Searching among crystals of four elements for a given maximum zone-centre phonon frequency without LO shift

The question was which of 9 crystals of four elements would reach a maximum zone-centre phonon frequency without LO shift of 273 cm⁻¹, to within 10 cm⁻¹. To answer it, the maximum zone-centre phonon frequency without LO shift was calculated for one candidate after another with SG4, using VASP 6.6.1.

Before the search, the mean nearest-neighbour distance of each candidate was collected from earlier calculations:

```
candidate             mean nearest-neighbour distance (Å)
Al4GaAs3N2 (I-4m2)                                   2.21
Ba2HfSe2S2 (I4/mmm)                                  2.72
Ga3CuP2Se2 (P-4m2)                                   2.36
CoCuAgSn (Pmmm)                                      2.64
TlCu2BSe4 (I-4)                                      2.23
AlAgSeS (I2_12_12_1)                                 2.36
GaAgHg2Te4 (I-42m)                                   2.70
GaHgSbTe (R3m)                                       2.67
Ga3CuP2Te2 (P-4m2)                                   2.43
```

Earlier results for crystals of four elements showed that those with a larger mean nearest-neighbour distance mostly had a lower maximum zone-centre phonon frequency without LO shift, and this was used to guide the choice of candidates.

I started with Ga3CuP2Se2, which gave 365 cm⁻¹. The value was too high. The next candidate therefore had a larger mean nearest-neighbour distance: Ga3CuP2Te2, with 2.43 Å, which gave 341 cm⁻¹. The last two results, joined by a straight line, pointed to a mean nearest-neighbour distance of about 2.63 Å. The next candidate was therefore CoCuAgSn, with 2.64 Å, and it gave 221 cm⁻¹. In total, three runs were made. Judging from the results and the rule used for the search, the mean nearest-neighbour distance of the wanted crystal was expected to lie between 2.43 Å and 2.64 Å. None of the remaining candidates had a mean nearest-neighbour distance in this range, so the search ended there. The closest value had been 221 cm⁻¹, obtained for CoCuAgSn.